To find out at which share of Sb replaced by Bi the band gap of Sb2Te3 (R-3m) equals 0.33 eV to within 0.02 eV, a series of r2SCAN+D3(BJ) calculations was run in the unnamed plane-wave code. Only the settings 0, 25, 50, 75 and 100 % were available for the runs.

The first run, at 100 %, gives 0.71 eV. Run one used an end setting and came out too high. That leaves settings on one side only. Next is 75 %, which gives 0.60 eV. A linear estimate from the last two runs puts the target near 14 %, so I chose the nearest available setting, 25 %, where the result is 0.40 eV. Drawing a straight line through the last two results, the target would be reached at about 7 %. The closest setting available is 0 %, and it gives 0.32 eV. Since this result lies within the tolerance, the search was complete after four runs.